# CeNiSi2 (Cmcm): solving for the biaxial strain in the (001) plane that yields a given volume per atom

We want to find the biaxial strain in the (001) plane at which CeNiSi2 (Cmcm) has a volume per atom of 16.91 Å³, give or take 0.03 Å³. The runs use MACE-MPA-0 in MACE. Only the following settings are available for runs: -3, -2, -1 and 0 %.

Running at 0 % first, we obtain 17.15 Å³.

The current result is too high. It is known that stretching a crystal usually gives it more volume, so the search continues with -1 %. This gives 16.92 Å³.

This meets the target within the tolerance. The search took two runs in total.